Our task is to find the thickness of a film with (11-20) faces at which HfTaN2 (P-6m2) has a mean nearest-neighbour distance of 2.13 Å, within 0.01 Å. We shall do this by running r2SCAN calculations in VASP 6.6.1. Each calculation has to use one of the settings listed here: 4.5, 6, 7.5 and 9 Å.

A first run at 6 Å returns 2.09 Å.

Too low, then. One run alone does not show the direction, so we also run at 9 Å, which gives 2.13 Å. This is near enough to 2.13 Å, so we stop after two runs.